## Identifying a crystal with a chosen formation energy among crystals that contain aluminium

The formation energy is to be calculated, candidate by candidate, for 9 crystals that contain aluminium until one matches -0.470 eV/atom within 0.080 eV/atom. All runs use PBEsol in the unnamed plane-wave code.

For each candidate, the volume per atom is known from earlier calculations and is listed below.

| candidate | structure | volume per atom (Å³) |
|---|---|---|
| Al4SbAs3 | Cm | 24.32 |
| AlCd2Cu5 | I4/mmm | 13.67 |
| Al4SbAsP2 | Pmm2 | 22.99 |
| Al2Cu3Pt3 | R-3m | 13.36 |
| ThAl8Ni4 | I4/mmm | 14.50 |
| Ti4AlSiN2 | P-6m2 | 12.44 |
| AlPd7 | Fm-3m | 14.40 |
| AlInO3 | R3 | 10.85 |
| LaAl2FeO6 | I-42m | 9.98 |

Earlier results for crystals that contain aluminium show that a larger volume per atom mostly goes with a higher formation energy, which guides the choice of candidates.

1. First, AlPd7 is calculated, yielding -0.328 eV/atom.
2. The value is too high. Next comes AlCd2Cu5, with a smaller volume per atom of 13.67 Å³, giving -0.058 eV/atom.
3. AlCd2Cu5 departs from the rule of thumb, as its result lies further from the target. Factors beyond volume per atom play a role. To lower the result, the search moves to a smaller volume per atom with Ti4AlSiN2 (12.44 Å³), which gives -1.335 eV/atom.
4. Linear estimation gives a volume per atom of about 13.27 Å³ for the target. Among the candidates left, Al2Cu3Pt3 lies nearest at 13.36 Å³, and its result is -0.500 eV/atom.

This crystal meets the target of -0.470 eV/atom within the tolerance, so the search stops here.